The candidates are 11 crystals of three elements. The goal is a volume per atom of 16.091 Å³, within 0.700 Å³. We calculate the volume per atom of one candidate after another, with PET-OMat-S in UPET 0.3.1.

Each candidate's mean atomic mass is known in advance. It is given below.

| candidate | mean atomic mass (u) |
|---|---|
| ZnHg2Te3 (Imm2) | 141.56 |
| LiMgSn (half-Heusler) | 49.98 |
| ScB4P5 (R3m) | 24.31 |
| TaSiGe (P3_212) | 93.89 |
| ScTaMo4 (F-43m) | 101.62 |
| TiNb2Al9 (C2/m) | 39.71 |
| MnNiPd2 (Pmm2) | 81.62 |
| TaAlW (P-6m2) | 130.59 |
| Ga4BiSb3 (Cm) | 106.64 |
| GaIn2As3 (Imm2) | 87.35 |
| Si5Sn2Pb (Pm) | 73.13 |

The rule for crystals of three elements is simple. A higher mean atomic mass mostly comes with a larger volume per atom. So mean atomic mass guides the search.

First candidate: TaAlW. Result: 17.000 Å³. Too high. Next is Ga4BiSb3, whose mean atomic mass is lower (106.64 u). The result is 30.949 Å³. Ga4BiSb3 went the wrong way, against the rule of thumb. The mean atomic mass alone does not decide the result. We continue. Since the result is too high, we chose TiNb2Al9, whose mean atomic mass is lower at 39.71 u, and obtained 15.979 Å³. This crystal fits. The search stops here.